## Searching crystals of space group Cm for a target Young's modulus

This record asks which of 12 crystals of space group Cm has a Young's modulus of 64.8 GPa, to within 10.0 GPa. The Young's modulus is calculated for one candidate at a time with PET-OMAD-S in UPET.

For each candidate, the mean nearest-neighbour distance is already known from earlier calculations and is given here.

```
candidate    mean nearest-neighbour distance (Å)
BiSb3Te4Se2                                 2.95
SiPb2C                                      2.22
Mg5TeSeS3                                   2.57
AlB5As3N3                                   1.72
Ga5AsP4                                     2.36
Zr2HfN3                                     2.25
Ga3In3Sb5P                                  2.60
Si4Ge5Sn                                    2.42
Sr4IBr7                                     3.04
AlGaIn3N5                                   1.99
AlGa2InAs4                                  2.47
Y2Sc3AlN6                                   2.16
```

For crystals of space group Cm, earlier results link a larger mean nearest-neighbour distance to a lower Young's modulus in most cases, so candidates were chosen with this in mind. First candidate: AlGa2InAs4, 81.8 GPa. The value is above the target, so Mg5TeSeS3 is chosen for its larger mean nearest-neighbour distance of 2.57 Å. Its result is 104.9 GPa. Contrary to the rule of thumb, Mg5TeSeS3 ended up further from the target. Evidently mean nearest-neighbour distance is not all that counts. The search goes on. As the result exceeds the target, the next candidate has a larger mean nearest-neighbour distance. Ga3In3Sb5P (2.60 Å) yields 59.6 GPa. The search ends with this crystal, whose result is within the tolerance.